Which of 8 crystals of space group I4_1/a has a maximum zone-centre phonon frequency without LO shift of 809.7 cm⁻¹, within 4.0 cm⁻¹? The maximum zone-centre phonon frequency without LO shift is calculated for one candidate at a time with PBE in VASP 6.6.1. As a guide, the mean atomic mass of each candidate, already known, is listed in the following table.

```
candidate  mean atomic mass (u)
NaIO4                        36
Li4PH                        10
KTcO4                        33
LaNbO4                       49
Li4HN                         7
KIO4                         38
CaWO4                        48
RbIO4                        46
```

Earlier results for crystals of space group I4_1/a show that those with a higher mean atomic mass mostly have a lower maximum zone-centre phonon frequency without LO shift. This guides the choice of the next candidate. Starting with KTcO4, the calculated maximum zone-centre phonon frequency without LO shift is 902.4 cm⁻¹. The value is too high. We move to a higher mean atomic mass and take LaNbO4 (49 u), which gives 782.8 cm⁻¹. A linear estimate from the last two results places the target near a mean atomic mass of 45 u. The closest remaining candidate is RbIO4, with 46 u, which yields 809.9 cm⁻¹. With this the search is complete. This crystal meets the target of 809.7 cm⁻¹ within the tolerance.